In this protocol the electron affinity of 9 films with (11-20) faces that contain selenium is calculated one crystal after the other with PBE in VASP until one of them reaches 4.5 eV within 0.1 eV. The following table lists the band gap of each candidate, as known from earlier calculations.

| candidate | crystal structure | film | band gap (eV) |
|---|---|---|---|
| Cd2Hg2SeS3(11-20) | P3m1 | 6.4 Å | 1.58 |
| Cd3TeSe2(11-20) | P3m1 | 6.7 Å | 1.42 |
| AlInCu2Se4(11-20) | P-3m1 | 5.9 Å | 1.00 |
| Sn2Pb3Se3S2(11-20) | R-3m | 4.3 Å | 1.43 |
| LuYSe2F2(11-20) | R-3m | 6.1 Å | 1.94 |
| ZnCdSe2(11-20) | R3m | 16.8 Å | 1.16 |
| Ge2SnTe2Se(11-20) | P3m1 | 6.3 Å | 0.61 |
| InCuSe2(11-20) | R3m | 4.2 Å | 1.18 |
| Mg4TeSe3(11-20) | R3m | 4.3 Å | 2.89 |

Earlier results for films with (11-20) faces that contain selenium show that those with a larger band gap mostly have a smaller electron affinity, and this guides the choice of the next candidate. For Cd2Hg2SeS3(11-20), with which the search opens, the result is 4.3 eV. Because the last result is too low, we move to Cd3TeSe2(11-20), whose band gap of 1.42 eV is smaller. The calculation yields 4.1 eV. For Cd3TeSe2(11-20) the result departs from the target instead of approaching it, so the band gap cannot be all that matters. The search goes on from here. To raise the value toward the target, a crystal with a smaller band gap is chosen next: AlInCu2Se4(11-20), at 1.00 eV, which gives 4.5 eV. With this value inside the tolerance, the crystal sought has been found, and the search ends after three runs.